To pin down the pressure at which Sc2Al2InN5 (Immm) had a volume per atom of 10.68 Å³, within 0.02 Å³, a series of SevenNet-l3i5 runs was made in SevenNet 0.13.0. Only a fixed set of settings was available for the simulations: 0, 1.5, 3, 4.5 and 6 GPa.

The initial run was made at 0 GPa and gave 10.84 Å³. The value so far was too high. Since pressure lowers the volume per atom, the next run used 3 GPa, which gave 10.68 Å³. This result fell within the tolerance, so no further runs were needed. In all, the search took two runs.